The task is to find, among 13 crystals that contain aluminium, one with a formation energy of −2.972 eV/atom, give or take 0.100 eV/atom. Each candidate is calculated in turn with SCAN in VASP.

For each candidate, the volume per atom comes from earlier calculations. They are listed below.

| candidate | structure | volume per atom (Å³) |
|---|---|---|
| LiAl2Ni | Heusler | 12.339 |
| AlIr | CsCl type | 12.988 |
| ZrAl3 | I4/mmm | 17.389 |
| YAlAsP | R3m | 26.840 |
| Sc2AlInO6 | P-6m2 | 11.684 |
| AlInP2 | R3m | 22.819 |
| TiAlCoAg | P4mm | 14.015 |
| Al2CdTe4 | spinel | 29.152 |
| Al6As3P2N | P31m | 19.337 |
| AlNi | P2_13 | 11.817 |
| Al3Ni2 | P-3m1 | 13.349 |
| ZrAlAg2BO6 | R3m | 12.767 |
| BaTiAl2O6 | P4/mmm | 10.232 |

Among crystals that contain aluminium, a larger volume per atom usually goes with a higher formation energy. The search uses this as a guide.

Starting with ZrAlAg2BO6, we get −2.189 eV/atom.

This is above the target. A candidate with a smaller volume per atom should help, and BaTiAl2O6 has one, at 10.232 Å³. Its result is −2.909 eV/atom.

The result falls within the tolerance. This is the crystal the search set out to find.